### Search over biaxial strain in the (001) plane for a given density of ScTaSiGeO8 (I-4m2)

The question addressed here is at which biaxial strain in the (001) plane the density of ScTaSiGeO8 (I-4m2) comes to 5.82 g/cm³, allowing a deviation of 0.01 g/cm³. Calculations with PBEsol, run in VASP, are used to answer it. The settings available for runs are 0, +0.8, +1.6 and +2.4 %, and each run uses exactly one of them.

At +2.4 %, the starting point, the calculation yields 5.63 g/cm³. The result up to here was too low. Given that stretching a crystal usually lowers its density, the appropriate next setting was +0.8 %, and it gave 5.76 g/cm³.

A straight line through the last two runs reaches the target at about +0.06 %. The nearest available setting is 0 %, and the run there gives 5.82 g/cm³. That result lies close enough to the target of 5.82 g/cm³, and no further runs were needed.